The task is to find, among 10 crystals that contain copper, one with a formation energy of −2.7793 eV/atom, give or take 0.0200 eV/atom. Candidates are calculated one by one with MACE-MPA-0 in MACE 0.3.16. Previous calculations supply the mean nearest-neighbour distance of all the candidates, gathered in the table below.

```
candidate	structure	mean nearest-neighbour distance (Å)
Cu2GeTe3	Cm	2.59
AlCuMo	Imma	2.52
NiCu2Ag3Sn2	R3m	2.73
Li4In2CoCu	R3m	2.69
Gd3YCu2O8	Amm2	2.13
NiCu4	R-3m	2.53
CuAu5Sn6	P-3m1	2.80
AlCuIr	P3m1	2.53
Al2Ni3Cu	P-6m2	2.40
CuRh2P2I2	F-43m	2.39
```

The choice is guided by what earlier results show for crystals that contain copper: those with a larger mean nearest-neighbour distance mostly also have a higher formation energy. The search opens with NiCu2Ag3Sn2, and the result is 0.1126 eV/atom. That is too high, so the next candidate should have a smaller mean nearest-neighbour distance: Gd3YCu2O8, with 2.13 Å. It gives −2.7873 eV/atom. This crystal is the one the search set out to find.